Which thickness of a film with (001) faces gives TiN (rock salt) a work function of 3.00 eV, to within 0.01 eV? Runs with PBEsol in VASP 6.6.1 settle the question. You can run the calculation only at 4.2, 8.4, 12.6 and 16.8 Å.

At 8.4 Å, the first calculation yields 2.83 eV.

That is too low, and one run does not show which way to go, so the second run uses 16.8 Å. It gives 3.00 eV.

With this result the search is complete.